Tuning the birefringence of Zr2HfTiO8 (I-42m) by biaxial strain in the (001) plane

At which biaxial strain in the (001) plane does the birefringence of Zr2HfTiO8 (I-42m) reach -0.174, within 0.002? I answer this question with calculations using PBEsol in the unnamed plane-wave code. The available data are limited to the settings 0, +0.75, +1.5 and +2.25 %.

At +2.25 %, the starting point, the result is -0.187. I began at one end of the range of settings, and the result there was too low. All remaining candidates lie on the opposite side, so the second run uses +0.75 %. It gives -0.162. On a linear estimate from the last two runs, the target lies at about +1.47 %. The next run was therefore at +1.5 %, which is as close as the settings allow, and it gives -0.175. The result falls within the tolerance, and three runs were enough to reach it.